This problem asks for the thickness of a film with (110) faces that brings the surface energy of NbNiSi (half-Heusler) to 2.37 J/m², within 0.01 J/m². Each run is an LDA calculation in GPAW. Only the settings 3.9, 5.9, 7.9 and 9.8 Å are available for the runs.

The initial calculation at 9.8 Å yields 2.13 J/m². The first run, at the extreme setting, gave a value that was too low, which leaves only one direction open. The run at 7.9 Å comes next and yields 2.16 J/m². The change was in the right direction but too small. Moving further, to 5.9 Å, gives 2.24 J/m². The result moved toward the target without reaching it, so 3.9 Å, further on, is tried next. The result is 2.37 J/m². The result agrees with the target of 2.37 J/m² within the tolerance, so the search is complete after four runs.